# The density of crystals of space group P-43m: locating a chosen value

Which of 11 crystals of space group P-43m has a density of 3.5 g/cm³, within 0.3 g/cm³? The density is calculated with r2SCAN+SOC in the unnamed code for one candidate at a time. Each candidate's mean atomic mass is known beforehand and appears in the table below.

\begin{tabular}{lr}
\hline
candidate & mean atomic mass (u) \\
\hline
SiGe4Pb3 & 118 \\
In7CuAu4 & 138 \\
Al3BP4 & 27 \\
Ta3SiGe4 & 108 \\
In7Au4Sb & 143 \\
In4PN3 & 67 \\
Al3GaP4 & 34 \\
In7Au4Sn & 143 \\
In7Au4Pd & 142 \\
Ga4PN3 & 44 \\
Na3VTe4 & 79 \\
\hline
\end{tabular}

Since earlier results for crystals of space group P-43m show a higher mean atomic mass mostly going with a higher density, the candidates are chosen accordingly.

First comes In4PN3, with a density of 6.2 g/cm³.

Next, because the value is too high, comes Al3GaP4, whose mean atomic mass of 34 u is lower. Its result is 2.8 g/cm³.

On a straight line through the two latest results, the target lies near a mean atomic mass of 41 u. Among the remaining candidates, Ga4PN3 (44 u) is closest and yields 5.5 g/cm³.

The search ends here without a suitable crystal. Its guiding rule, applied to the results obtained so far, points to a mean atomic mass between 34 u and 44 u, yet no remaining candidate lies in this interval. Closest was Al3GaP4, with 2.8 g/cm³.